Which of 9 crystals that contain tin has a volume per atom of 26.23 Å³, within 0.50 Å³? The volume per atom is calculated with r2SCAN+D3(BJ) in VASP, one candidate at a time.

For every candidate the mean atomic mass is available beforehand:

```
candidate	structure	mean atomic mass (u)
Zr2Sn2SeS7	P3m1	60
WSnSe2S2	P-6m2	87
FeSn2C6N6	P-3	30
Si2SnC3	P3m1	35
HfSnTe2Se2	Pm	118
SnTeSe	P3m1	108
CuSn5O6	P4mm	63
SnSe2	R-3m	92
GeSnSe4	P2/m	85
```

The candidates are crystals that contain tin. Earlier results for crystals that contain tin indicate that a higher mean atomic mass mostly comes with a larger volume per atom, and this guides which candidate is tried.

The search begins with Zr2Sn2SeS7, whose volume per atom comes out at 23.31 Å³. The next candidate, GeSnSe4, has a higher mean atomic mass of 85 u and gives 24.57 Å³. A linear estimate through the last two points gives a mean atomic mass of about 118 u, so HfSnTe2Se2, at 118 u, is next. It yields 29.51 Å³. Linear estimate: a mean atomic mass of about 96 u. The nearest remaining candidate, SnSe2 (92 u), gives 26.27 Å³. The search stops here, since this crystal meets the target. Total: four runs.